At which biaxial strain in the (0001) plane does the band gap of Li3Sb (P6_3/mmc) come to 0.86 eV, within 0.01 eV? We answer this with rSCAN calculations in GPAW 26.7.0. Runs are available at 0, +1.2, +2.4 and +3.6 % and at no other setting.

The search begins at 0 %, which gives 0.80 eV.

With the first run at an end setting already too low, the search continues in the one direction left open. It tries +1.2 % and obtains 0.86 eV.

This is within the tolerance, so the search ends.